### Bulk modulus across crystals of space group Pmm2 that contain phosphorus: a search for a target value

Which of 11 crystals of space group Pmm2 that contain phosphorus has a bulk modulus of 192.3 GPa, within 6.0 GPa? We calculate the bulk modulus candidate by candidate with PET-OMat-S in UPET 0.3.1.

The following table gives the formation energy of the candidates, as obtained in earlier calculations.

```json
[
  {"candidate": "HfTiCuP3", "formation energy (eV/atom)": -0.700},
  {"candidate": "Al6Sb5P", "formation energy (eV/atom)": -0.201},
  {"candidate": "Ga6Sb5P", "formation energy (eV/atom)": -0.162},
  {"candidate": "Ta3VP4", "formation energy (eV/atom)": -0.864},
  {"candidate": "AlGa3SbAsP2", "formation energy (eV/atom)": -0.329},
  {"candidate": "In3AsP2", "formation energy (eV/atom)": -0.227},
  {"candidate": "ZnSnSbP", "formation energy (eV/atom)": -0.076},
  {"candidate": "In4BiSb2P", "formation energy (eV/atom)": -0.069},
  {"candidate": "Al2SbP", "formation energy (eV/atom)": -0.331},
  {"candidate": "Al3In3Sb2AsP3", "formation energy (eV/atom)": -0.271},
  {"candidate": "TaNb3P4", "formation energy (eV/atom)": -0.975}
]
```

Among crystals of space group Pmm2 that contain phosphorus, a higher formation energy has mostly gone together with a lower bulk modulus in earlier results, and the search makes use of this.

For AlGa3SbAsP2, the first candidate, we obtain a bulk modulus of 62.5 GPa.

The result lies below the target. We move to a lower formation energy and choose TaNb3P4 (−0.975 eV/atom), which yields 190.0 GPa.

That is within the tolerance, so the search has found its crystal.